### Dependence of the volume per atom of KSi2BO6 (P2_12_12_1) on pressure

This section locates, by r2SCAN calculations in the unnamed code, the pressure for which the volume per atom of KSi2BO6 (P2_12_12_1) equals 11.488 Å³ within 0.040 Å³. Calculations are available only at 0, 1.5, 3 and 4.5 GPa.

A first run at 3 GPa returns 11.707 Å³. The value so far is too high. Since pressure lowers the volume per atom, the next run used 4.5 GPa, which gave 11.486 Å³. The target of 11.488 Å³ is thus met within the tolerance, and the search stops here.